For Al4InN5 (R-3m), the mean nearest-neighbour distance depends on the share of Al replaced by Ga. We look for the setting that gives 2.0834 Å, within 0.0040 Å, using MACE-MPA-0+D3(BJ) in MACE 0.3.16. Only a fixed set of settings can be run: 0, 37.5, 62.5, 75 and 100 %.

The first run, at 62.5 %, gives 2.1029 Å. That is too high. One run does not show which way to go, so a second run follows at 0 %. It gives 2.0654 Å. The last two runs define a straight line. It meets the target at about 30 %, so we take the nearest setting, 37.5 %. The result is 2.0838 Å. We are now within the tolerance, and the search is complete.